Among 11 aluminium-doped crystals, we look for one with a maximum gap near the Fermi level of 1.180 eV, within 0.100 eV. The maximum gap near the Fermi level is calculated with PBEsol in the unnamed code for one candidate after another. Below is the distance to the site's neighbours of each candidate, taken from earlier calculations.

| candidate | crystal structure | defect | mean distance to neighbours (Å) |
|---|---|---|---|
| LaGaO3 | R-3c | Al-doped, cell of 40 atoms | 1.91 |
| TiSiC2 | R3m | Al-doped, −1% biaxial strain in the (0001) plane, cell of 64 atoms | 2.02 |
| ZrHfGeSnO8 | I-4 | Al-doped, cell of 48 atoms | 1.84 |
| BeSnAsP | Cc | Al-doped, cell of 32 atoms | 2.40 |
| ZnCdSeS | R3m | Al-doped, cell of 32 atoms | 2.35 |
| BaNi2As2O8 | R-3 | Al-doped, cell of 52 atoms | 1.91 |
| In2S3 | R-3c | Al-doped, cell of 30 atoms | 2.46 |
| Mg3ZnO4 | Pm-3m | Al-doped, cell of 64 atoms | 1.95 |
| MgZnSn2O6 | R3 | Al-doped, cell of 40 atoms | 1.93 |
| ZnCdTe2 | Cm | Al-doped, cell of 32 atoms | 2.67 |
| MnNiHO3 | Cmc2_1 | Al-doped, cell of 24 atoms | 1.87 |

We let earlier results for aluminium-doped crystals guide the choice. In those, a larger distance to the site's neighbours mostly came with a smaller maximum gap near the Fermi level. First we calculate Al-doped Mg3ZnO4 and find 2.075 eV. The value lies above the target. Moving to a larger distance to the site's neighbours, we calculate Al-doped TiSiC2, whose distance to the site's neighbours is 2.02 Å, and get 1.137 eV. This is the crystal we were looking for, and the search ends here after two runs.